# Tuning the mean nearest-neighbour distance of AlGa2As3 (P-4m2) by biaxial strain in the (110) plane

Using SIESTA with PBEsol, I looked for the biaxial strain in the (110) plane at which the mean nearest-neighbour distance of AlGa2As3 (P-4m2) came to 2.4799 Å, allowing a deviation of 0.0020 Å. Only the settings 0, +1.5, +3 and +4.5 % were available for runs, so I could not check anything in between.

Starting at 0 %, I got 2.4659 Å. Since stretching a crystal usually moves its atoms apart and the current value was too low, the next run went to +3 %. That run gave 2.4925 Å. From a linear estimate based on the last two runs, the target lay at about +1.6 %. I used +1.5 %, the nearest setting available, and got 2.4791 Å. So the answer was +1.5 %, where the value came out at 2.4791 Å. In total the search needed three runs.